A density of 7.253 g/cm³, within 0.200 g/cm³, is to be found among 13 crystals of space group R3m that contain sulfur. Calculations with PET-OMat-S in UPET are carried out for one candidate at a time. The table below lists the known mean atomic mass of each candidate.

| candidate | mean atomic mass (u) |
|---|---|
| Cd8TeSe4S3 | 90 |
| Zn2Cd3SeS4 | 68 |
| YNbCS | 56 |
| Mg4Se3S | 46 |
| Zn3CdSeS3 | 60 |
| MgBe3Se2S2 | 34 |
| PbSnS3 | 84 |
| Ag4Bi4Se7S | 116 |
| NaVS2 | 35 |
| NaCrSeS | 47 |
| ZnAlAsS | 50 |
| GeS | 52 |
| V4SeS7 | 42 |

Among crystals of space group R3m that contain sulfur, earlier results indicate that the density is mostly higher where the mean atomic mass is higher. The candidates are selected with this in mind.

The search begins with PbSnS3, and its density is found to be 5.098 g/cm³. The value is too low. The next candidate is therefore Ag4Bi4Se7S, whose mean atomic mass is higher, at 116 u, and for which 7.715 g/cm³ is obtained. A crystal with a lower mean atomic mass is needed because the last value is too high. The choice falls on Cd8TeSe4S3 (mean atomic mass 90 u), which gives 5.113 g/cm³. After three runs, the search was ended without a match. On the basis of the results obtained and the rule that guided the search, the wanted crystal would be expected to have a mean atomic mass between 90 u and 116 u, but none of the untried candidates falls in that interval. The closest result was obtained for Ag4Bi4Se7S, with 7.715 g/cm³.